Step by step: reaching a chosen volume per atom in MgO (rock salt) by changing the strain along [001] under uniaxial stress

Our question is simple to state: what strain along [001] under uniaxial stress brings the volume per atom of MgO (rock salt) to 9.55 Å³, to within 0.01 Å³? Calculations with rev-vdW-DF2 in CP2K 2026.2 will tell us. Runs are available at -1.6, -0.8, 0, +0.8 and +1.6 % and at no other settings.

We start at -1.6 % and get 9.43 Å³. The result is too low, and stretching a crystal usually gives it more volume. Following that, we choose 0 % for the next run and obtain 9.50 Å³. From a linear estimate through the last two runs we get about +1.14 %, so we run at the nearest available setting, +0.8 %. It gives 9.55 Å³. At +0.8 % we get 9.55 Å³, which meets the target. The search needed three runs.